Selecting from crystals of space group Pm a crystal with a wanted volume per atom

Find, among 10 crystals of space group Pm, one with a volume per atom of 13.125 Å³ within 0.500 Å³. Each candidate is calculated in turn with PBEsol in VASP. The table below lists the mean atomic mass of each candidate, known in advance.

| candidate | mean atomic mass (u) |
|---|---|
| Ga2Au2Bi3Sb | 160.26 |
| NbPt2Mo | 144.75 |
| Ni2PdPtSi2Ge2 | 77.54 |
| In5AgAu4 | 146.98 |
| Ta2W3MoB2P2 | 109.29 |
| Y2Al3B3N8 | 25.20 |
| Ga2Tl2Bi3Sb | 162.11 |
| HfSi2N4 | 41.53 |
| NiPdPt2Ge4 | 105.72 |
| Ni3Pt3Si5Ge | 81.20 |

Earlier results for crystals of space group Pm show mean atomic mass and volume per atom mostly rising together: a higher mean atomic mass, a larger volume per atom. The next candidate is chosen accordingly.

Candidate 1 is NbPt2Mo, which gives 15.455 Å³.

Too high, so the next pick has a lower mean atomic mass: NiPdPt2Ge4, 105.72 u, giving 15.360 Å³.

To bring the value down, we choose a lower mean atomic mass. Ni3Pt3Si5Ge has 81.20 u and gives 13.153 Å³.

Its value matches 13.125 Å³ within the tolerance, so this is the crystal looked for.